Search over the strain along [010] under uniaxial stress for a specified mean nearest-neighbour distance in La3Sc (Imm2)

This workflow searches for the strain along [010] under uniaxial stress that brings the mean nearest-neighbour distance of La3Sc (Imm2) to 3.5873 Å (tolerance 0.0020 Å). Each run is a BLYP calculation in SIESTA. Runs are possible at -2.4, -1.2, 0, +1.2 and +2.4 % and at no other setting.

The first run, at 0 %, gives 3.5672 Å. Because stretching a crystal usually moves its atoms apart and the current value is too low, the workflow selects +1.2 % as the next setting. It returns 3.5772 Å. A linear estimate from the last two results puts the target at roughly +2.4 %, so the next run is at +2.4 %. It gives 3.5862 Å. As this falls within the tolerance, the search is complete after three runs.